The search covers 10 crystals of 5 elements. Sought: a band gap of 2.45 eV within 0.10 eV, calculated with PBEsol in SIESTA, one candidate per run. Geometries come from an earlier relaxation with PBE. Known in advance for all candidates: the mean atomic mass.

| candidate | structure | mean atomic mass (u) |
|---|---|---|
| SrCaZrTiO6 | P4/n | 36.3 |
| LuSbPNF2 | Pm | 63.3 |
| AlGa3In4As2P6 | Pm | 64.4 |
| Ta2Nb2TeC2S | Pmm2 | 91.4 |
| Y4NbBi2SbS14 | C2/m | 65.3 |
| ZrHfSiGeO8 | I-4 | 41.5 |
| Ta2Nb2TeC2S | Pmn2_1 | 91.4 |
| CaZrTiPbO6 | F-43m | 48.2 |
| Ta4NbVC2N4 | P3m1 | 79.0 |
| Y4NbBi2SbO14 | C2/m | 55.1 |

For crystals of 5 elements, mean atomic mass and band gap have mostly moved in opposite directions in earlier results: a higher mean atomic mass, a smaller band gap. Candidates are picked accordingly. First run on Y4NbBi2SbO14: 2.06 eV. Being below the target, this result points to a crystal with a lower mean atomic mass. CaZrTiPbO6, whose mean atomic mass is 48.2 u, gives 2.40 eV. The target was 2.45 eV, and this crystal meets it. Search stopped after two runs.